This search concerns K2Te (antifluorite). We want the pressure at which its band gap is 2.36 eV, within 0.02 eV. All runs use PBEsol in PySCF. The crystal structures were relaxed beforehand with another method, r2SCAN. You can run the calculation at 0, 1, 2, 3 and 4 GPa, but at no other setting.

The search starts at 4 GPa, with a result of 2.45 eV.

The result of the first run, at an end setting, is too high. This leaves settings on one side only. So 3 GPa is the next choice. It gives 2.37 eV. The result is within the tolerance. The search is done.